We search 12 films that contain arsenic for an electron affinity of 4.403 eV, allowing 0.040 eV. The candidates are calculated one after another with PBE, using GPAW. The crystal structures were relaxed beforehand with PBEsol.

For each candidate the band gap is already known from earlier calculations:

```
candidate             crystal structure                    film  band gap (eV)
Ga2InAs3(110)                    Cmc2_1                   8.0 Å          1.349
Ga2In2SbAsP2(11-20)                   –  8 Å, Sb at the surface          1.311
Zn2AsI(11-20)                      P3m1                   8.3 Å          1.625
Si15As2N18(0001)                      –  7 Å, As at the surface          1.202
In3SbAsP(100)                      Imm2                  10.9 Å          0.533
Al3In3SbAs3P2(10-10)               P31m                   6.2 Å          0.886
LiZnSnAs2(11-20)                      –  8 Å, Zn at the surface          0.219
In2AsP(11-20)                      P3m1                   8.4 Å          1.319
In4SbAsP2(010)                       Cm                   6.4 Å          0.432
AlGaAsN(11-20)                     P3m1                   3.6 Å          2.267
Al3SbAs2(100)                      Imm2                  10.3 Å          0.664
AlAs(110)                   zinc blende                  14.1 Å          0.820
```

Among films that contain arsenic, a larger band gap mostly goes with a smaller electron affinity, according to earlier results. We use this to choose the next candidate.

The search starts with Al3SbAs2(100), which gives 4.483 eV. Too high. A larger band gap should help, so the next candidate is AlAs(110), with a band gap of 0.820 eV. It gives 4.371 eV. The search is therefore complete after two runs, and this crystal is the answer.